Searching over the pressure for a wanted minimum direct gap of SiO2 (P4_12_12)

Which pressure gives SiO2 (P4_12_12) a minimum direct gap of 7.401 eV? A result within 0.030 eV counts as a hit. Runs are made with HSE06@PBE in GPAW 26.7.0. The structures used here come from an earlier relaxation with PBEsol. Only a fixed set of settings is available. These are 0, 4, 8 and 12 GPa.

At 4 GPa, the first run gives 7.753 eV. Too high so far. A single run cannot show the direction. We therefore try 12 GPa, which gives 7.907 eV. The last change made things worse. The next setting is 0 GPa, on the opposite side. It yields 7.407 eV. This result matches 7.401 eV within the tolerance. So the search is complete.